## Selection by mean nearest-neighbour distance within crystals of space group C2

Among 10 crystals of space group C2, a crystal is sought whose mean nearest-neighbour distance lies within 0.030 Å of 2.408 Å. The mean nearest-neighbour distance is obtained candidate by candidate from MACE-MPA-0 calculations in MACE 0.3.16. The table below gives the known mean atomic mass for every candidate.

| candidate | mean atomic mass (u) |
|---|---|
| Mo3Si4Ge2 | 60.61 |
| Na3LiAl4O8 | 19.49 |
| NaLiTaNbO6 | 39.98 |
| AlGaCu2Se2S2 | 55.73 |
| LuYTa2O8 | 62.81 |
| MgZn4CdSe6 | 72.67 |
| SiGe3O8 | 31.16 |
| TiCdSi2O7 | 29.86 |
| Si2GeCO8 | 22.40 |
| In4B2Sb3As3 | 89.25 |

Within crystals of space group C2, earlier results suggest that the mean nearest-neighbour distance is mostly larger where the mean atomic mass is higher. The candidates are chosen with this in mind.

The first candidate is Na3LiAl4O8, whose mean nearest-neighbour distance comes out as 1.886 Å. As the value is too low, the search moved to a higher mean atomic mass, taking Mo3Si4Ge2 (60.61 u). The outcome was 2.573 Å. The last two results, taken on a straight line, point to a mean atomic mass of approximately 50.73 u. This is best matched among the remaining crystals by AlGaCu2Se2S2, with 55.73 u. The result was 2.342 Å. The search now ends without a result. According to the results so far and the rule that directed the search, a mean atomic mass between 55.73 u and 60.61 u would be needed. None of the candidates not yet tried has a value in that range. The closest result belongs to AlGaCu2Se2S2, with 2.342 Å.